For Zr2N (rutile), we seek the strain along [001] under uniaxial stress giving a mean nearest-neighbour distance of 2.2474 Å, with a tolerance of 0.0010 Å, from PBEsol calculations carried out in VASP. Calculations are available only at 0, +1.2, +2.4 and +3.6 %.

At 0 %, the first calculation yields 2.2502 Å. The first run sat at the edge of the available settings and exceeded the target. The search therefore moved inward to +1.2 %, where the result was 2.2428 Å. The search ends unsuccessfully: 0 % and +1.2 % are neighbours whose results enclose 2.2474 Å, yet both miss the tolerance. Interpolating linearly gives about +0.5 %. Of the two, 0 % is closer, at 2.2502 Å.